Matching a wanted degree of spin polarisation near the Fermi level among crystals of space group Pmmm

We look among 10 crystals of space group Pmmm for a degree of spin polarisation near the Fermi level of 71.02 %, within 2.00 %. The degree of spin polarisation near the Fermi level is computed for a single candidate at a time, using vdW-DF-cx in SIESTA. Earlier calculations give the volume per atom of each candidate. The table lists them.

```
candidate,volume per atom (Å³)
FeNiPdPt,13.191
MnFeCoPd,12.841
FeCoNiPd,11.908
FeCoCuPd,12.182
Mn2NiPt,13.307
CoNiPdPt,12.901
MnNiPdPt,13.389
Fe2NiPt,12.305
FeCoPdRh,12.812
Co2NiPt,11.847
```

A rule of thumb guides the next pick. In earlier results for crystals of space group Pmmm, those with a larger volume per atom mostly have a lower degree of spin polarisation near the Fermi level.

The search begins with MnNiPdPt. The calculation gives 1.98 %.

That is too low. So the next crystal should have a smaller volume per atom. We pick Co2NiPt, with 11.847 Å³. It gives 71.47 %.

The result is within the tolerance of the target value. This crystal is the answer.